At which biaxial strain in the (001) plane does the mean nearest-neighbour distance of AlIn4Sb3P2 (Imm2) come to 2.670 Å, within 0.001 Å? This question is addressed by MACE-MPA-0 calculations performed with MACE. Runs are available exclusively at -1, -0.5, 0, +0.5 and +1 %, and no intermediate settings were examined.

The first calculation, at 0 %, gives 2.674 Å. The result to date is too high. It is established that stretching a crystal usually moves its atoms apart, so the search continues with -0.5 %, for which a value of 2.670 Å is obtained. As this matches 2.670 Å within the tolerance, the procedure is complete after two runs.